### Search among crystals that contain silicon for a target mean nearest-neighbour distance

To identify a crystal with a mean nearest-neighbour distance of 2.090 Å (tolerance 0.020 Å) among 13 crystals that contain silicon, candidates were calculated sequentially with PBE in VASP 6.6.1. For all candidates the mean atomic mass is available in advance:

```
candidate	mean atomic mass (u)
HfSiN (Cmmm)	73.5
Si5GePb2 (Cm)	78.4
Ti3TaSi4 (Pm)	54.6
Ti2Mo2SiC3 (P6_3/mmc)	44.0
GdCo2SiGe (I4mm)	75.2
SmPtSi3 (I4mm)	85.9
Sc2HfSiO7 (Cm)	37.1
CoIr2Si6 (P-3m1)	68.0
Si4GeC (Cm)	32.8
LaFe2Si2 (I4/mmm)	61.4
Ni3PtSi2Ge2 (P4mm)	71.6
TiTaSiGe (Pmmn)	82.4
TiNi4Si3 (R3)	45.9
```

For crystals that contain silicon, earlier results indicate that a higher mean atomic mass mostly goes with a larger mean nearest-neighbour distance. The next candidate is chosen on this basis.

The search starts with Si5GePb2, which gives 2.488 Å. Since the value is above the target, TiNi4Si3 is chosen next for its lower mean atomic mass of 45.9 u. It yields 2.388 Å. Too high. Moving to a lower mean atomic mass, the next run is Si4GeC (mean atomic mass 32.8 u), with a result of 2.097 Å. The result matches the target, which identifies this crystal as the one sought and ends the search.